Determination of the biaxial strain in the (0001) plane required for a given density of ScGe2SbTe5 (P3m1)

We determine the biaxial strain in the (0001) plane for which the density of ScGe2SbTe5 (P3m1) comes to 6.11 g/cm³, within 0.01 g/cm³, by a sequence of calculations with r2SCAN+rVV10 in VASP 6.6.1. At settings other than -2, -1, 0, +1 and +2 %, no runs could be done.

A first run is made at 0 %. It gives 6.03 g/cm³.

The current result is too low, and stretching a crystal usually lowers its density. This fixes the side on which the next setting is chosen. At -1 % the calculation gives 6.11 g/cm³. With this value the tolerance is met, and the search is complete.